For ZrO2 (P4_2/nmc), the question is which strain along [110] under uniaxial stress brings the minimum direct gap to 4.11 eV, within 0.01 eV. This is answered by calculations with PBE in Elk 10.4.9. All structures used here were relaxed beforehand with PBEsol. Runs are limited to 0, +1, +2 and +3 %, and no intermediate settings are available.

A first calculation is made at 0 % and gives 4.16 eV. A value that is too high at the outermost setting leaves only one direction for the search. The next run therefore used +2 %, and the value obtained was 3.99 eV. A linear estimate from the last two results places the target near +0.6 %. We therefore run at +1 %, the closest available setting, and obtain 4.09 eV. Between the neighbouring settings 0 % and +1 % the result passes the target of 4.11 eV, but neither of them falls within the tolerance. Of the two, +1 % comes closest, with 4.09 eV. Interpolating linearly, the target would be reached at about +0.7 %.